Question: at which thickness of a film with (100) faces does the mean nearest-neighbour distance of Ni2SiGe (Pmn2_1) reach 2.2737 Å, within 0.0002 Å? Calculations with PBEsol in VASP 6.6.1 are used to answer it. Runs are possible only at the following settings: 5, 6.7, 8.4 and 10.1 Å.

A first calculation at 10.1 Å gives 2.2768 Å. The first run used the outermost setting and gave a value that is too high. Only settings on one side remain, so the next run uses 6.7 Å. It gives 2.2731 Å. The runs at 6.7 Å and 10.1 Å lie on either side of the target. A run at 8.4 Å, between them, yields 2.2736 Å. That lies within the tolerance, so no further run is needed. Total: three runs.

The following table records each run in the sequence in which it was performed.

```
thickness (Å)	mean nearest-neighbour distance (Å)
10.1	2.2768
6.7	2.2731
8.4	2.2736
```